## A crystal with a prescribed volume per atom from among crystals of four elements

Which of 12 crystals of four elements reaches a volume per atom of 24.490 Å³, within 0.600 Å³? To answer this, I computed the volume per atom of one candidate at a time with PET-OMAD-S in UPET 0.3.1.

The candidates and their known mean atomic masses are shown in the table below.

<table>
<tr><th>candidate</th><th>structure</th><th>mean atomic mass (u)</th></tr>
<tr><td>Zn3Pb2SeS4</td><td>R3m</td><td>82</td></tr>
<tr><td>AlGaIn2N4</td><td>Ama2</td><td>48</td></tr>
<tr><td>In5As2P2N</td><td>R3m</td><td>80</td></tr>
<tr><td>AlGa2In3P6</td><td>P31m</td><td>58</td></tr>
<tr><td>Ga2Tl2Te3Se</td><td>Cmcm</td><td>126</td></tr>
<tr><td>Ti2VMoN2</td><td>Imm2</td><td>45</td></tr>
<tr><td>ZrHfCN</td><td>Cm</td><td>74</td></tr>
<tr><td>La6GaIn8Ge</td><td>I4/m</td><td>118</td></tr>
<tr><td>Ge4SnTe2S3</td><td>R3m</td><td>76</td></tr>
<tr><td>HfZnCu2S4</td><td>I-4</td><td>62</td></tr>
<tr><td>Co2PdRuSi8</td><td>P4/mmm</td><td>46</td></tr>
<tr><td>Mg2HgSe2S</td><td>Cmc2_1</td><td>73</td></tr>
</table>

I chose candidates using a trend seen in earlier results for crystals of four elements: those with a higher mean atomic mass mostly also have a larger volume per atom. The search opened with AlGaIn2N4, which yielded 13.082 Å³. The value falls short of the target. I therefore chose a candidate with a higher mean atomic mass, namely Zn3Pb2SeS4 (82 u), and obtained 24.839 Å³. This matches the target of 24.490 Å³ within the tolerance, so the search ended here after two runs.